**Searching crystals of space group Imm2 for a wanted longitudinal speed of sound**

I am searching 8 crystals of space group Imm2 for a longitudinal speed of sound of 5.1 km/s, within 0.1 km/s, calculating one candidate at a time with LDA in GPAW. I list the known mean atomic mass of every candidate here:

| candidate | mean atomic mass (u) |
|---|---|
| In3AsP2 | 80.22 |
| AlCuPt | 95.20 |
| TaNbAs2 | 105.92 |
| Al3AsP2 | 36.30 |
| MgZn2Se3 | 65.33 |
| BaSrLi2P2 | 50.13 |
| In3Sb2P | 103.16 |
| AlNiCu | 49.74 |

Earlier results for crystals of space group Imm2 show that those with a higher mean atomic mass mostly have a lower longitudinal speed of sound. I use this to choose the next candidate. First run: In3Sb2P, with a longitudinal speed of sound of 3.9 km/s. That is too low, so next is a crystal with a lower mean atomic mass: MgZn2Se3, at 65.33 u. It gives 4.5 km/s. That falls short, so I went to a lower mean atomic mass with AlNiCu (49.74 u): 5.9 km/s. To bring the value down I chose BaSrLi2P2, whose mean atomic mass of 50.13 u is higher. Its result is 5.1 km/s. Good enough: this crystal meets the target, and it took four runs.